## Determination of the strain along [0001] under uniaxial stress at which NbN (WC type) attains a target density

For NbN (WC type), the strain along [0001] under uniaxial stress giving a density of 8.003 g/cm³, with a tolerance of 0.007 g/cm³, was searched for. The calculations were carried out at the PET-MAD-S 1.6 level using UPET 0.3.1. For this search, computations are limited to the settings -1, 0, +1 and +2 %.

The search was started at +1 %. The result was 8.053 g/cm³.

So far the result is too high. It is known that stretching a crystal usually lowers its density. Accordingly, +2 % is chosen as the next setting, and 8.008 g/cm³ is obtained. The tolerance is met, and the search is concluded with two runs in total.